# A target electron affinity among films that contain indium

The aim is a crystal with an electron affinity of 4.266 eV, within 0.030 eV, chosen from 11 films that contain indium. Candidates are calculated one by one with PBEsol in GPAW 26.7.0. From earlier calculations I already know the band gap of each candidate:

| candidate | crystal structure | film | band gap (eV) |
|---|---|---|---|
| AlIn2Sb2As(010) | Imm2 | 19.9 Å | 0.357 |
| In4SbAsP2(010) | Cm | 6.4 Å | 0.354 |
| Al2InP3(11-20) | P3m1 | 4.0 Å | 2.052 |
| AlInSbAs(11-20) | P3m1 | 8.6 Å | 1.170 |
| Ta3In3Te4O8(001) | – | 8 Å, Te at the surface | 0.153 |
| AlIn2N3(010) | Imm2 | 20.3 Å | 0.564 |
| Al2InB3N6(11-20) | – | 9 Å, In at the surface | 0.848 |
| ScAlIn2As4(11-20) | P3m1 | 8.4 Å | 1.214 |
| In3Sb2As(010) | Imm2 | 6.8 Å | 0.215 |
| AlIn2Sb2P(010) | Imm2 | 8.8 Å | 0.381 |
| In3As2P(100) | I-4m2 | 8.5 Å | 0.935 |

For films that contain indium, I know from earlier results that the electron affinity mostly falls as the band gap rises. Where I need a smaller electron affinity, I pick a candidate whose band gap is larger.

My first choice is In3Sb2As(010), with a result of 4.551 eV. The result is too high. The next candidate should have a larger band gap, so I take Al2InB3N6(11-20), with 0.848 eV, and obtain 3.417 eV. A straight line through the last two results puts the target at a band gap of about 0.374 eV. Of the crystals left, AlIn2Sb2P(010) comes nearest, at 0.381 eV, and it gives 4.183 eV. From a linear estimate based on the last two results, the target should lie near a band gap of 0.330 eV. The closest remaining candidate is In4SbAsP2(010) (0.354 eV). It gives 4.619 eV. Too high, then. I move to AlIn2Sb2As(010), whose band gap is larger at 0.357 eV, and get 4.250 eV. That is within the tolerance, so this is the crystal I was looking for.